Which biaxial strain in the (001) plane gives the target volume per atom for PtGe (Pnma)

I wanted to find the biaxial strain in the (001) plane at which PtGe (Pnma) had a volume per atom of 16.68 Å³, to within 0.02 Å³, and ran PBEsol calculations in CP2K 2026.2 to find it. The set of settings open to calculation was -0.8, 0, +0.8 and +1.6 %, and nothing else.

The first run, at 0 %, gave 16.55 Å³. The result so far was too low, and stretching a crystal usually gives it more volume. That pointed to +1.6 % as the next setting, which gave 16.79 Å³.

A straight line through the last two runs reached the target at about +0.87 %. The nearest available setting was +0.8 %, which gave 16.67 Å³. The result was within the tolerance, which ended the search after three runs.

The runs described above, in the order they were made, were as follows:

| strain (%) | volume per atom (Å³) |
|---|---|
| 0 | 16.55 |
| 1.6 | 16.79 |
| 0.8 | 16.67 |